Goal of this workflow: among 14 crystals of space group P-6, find one whose elastic constant C12 is within 8.00 GPa of 234.75 GPa. The candidates are calculated one at a time in UPET at the PET-OMat-S level.

Earlier calculations give the volume per atom of all candidates, collected in the following table.

\begin{tabular}{lr}
\hline
candidate & volume per atom (Å³) \\
\hline
Si3Sn3P8 & 25.6 \\
CaMgGeSe3 & 26.3 \\
Ta3V2CrC6 & 10.9 \\
Ta2VC3 & 11.3 \\
Ca2AlCd2As & 24.3 \\
Ru4SiGe & 14.1 \\
TaMoN2 & 11.2 \\
Ni3Mo3SiGe2 & 13.4 \\
CaCdGeSe3 & 27.6 \\
NbAlC2 & 11.8 \\
ZrCrN2 & 10.9 \\
Ba2MgTe3 & 52.4 \\
V3In3N8 & 15.2 \\
CaHgGeSe3 & 32.4 \\
\hline
\end{tabular}

The search draws on a trend seen in earlier results for crystals of space group P-6: a larger volume per atom mostly comes with a lower elastic constant C12.

For V3In3N8, the first candidate, we get 101.83 GPa.

Too low, so we pick a candidate with a smaller volume per atom. Ta3V2CrC6 has 10.9 Å³ and gives 238.84 GPa.

This crystal meets the target within the tolerance. The search took two runs in total.